# Which of the crystals of space group I4/mmm has the mean nearest-neighbour distance we are after

The question was which of 11 crystals of space group I4/mmm has a mean nearest-neighbour distance of 2.526 Å, within 0.040 Å. I calculated the mean nearest-neighbour distance one candidate at a time with PET-OMat-S in UPET 0.3.1. Below is the mean atomic mass of each candidate, which was known beforehand.

```
candidate    mean atomic mass (u)
Ba2HfTe4                      138
Hf5TiCr2N8                     72
Ag4WO4                         75
Ca3Cu2Cl2O4                    35
V8Au                           67
ZrFe2Si2                       52
YAu2                          161
CoNi4Si10                      38
Cr4N3                          36
Li6SeS2                        21
SnPb4Se5                      134
```

To choose, I relied on what earlier results show for crystals of space group I4/mmm: where the mean atomic mass is higher, the mean nearest-neighbour distance is mostly larger too.

CoNi4Si10 came first and gave 2.328 Å. To bring the value up, I chose V8Au, with a higher mean atomic mass of 67 u, and it gave 2.550 Å. This one fits, and the search ended after two runs.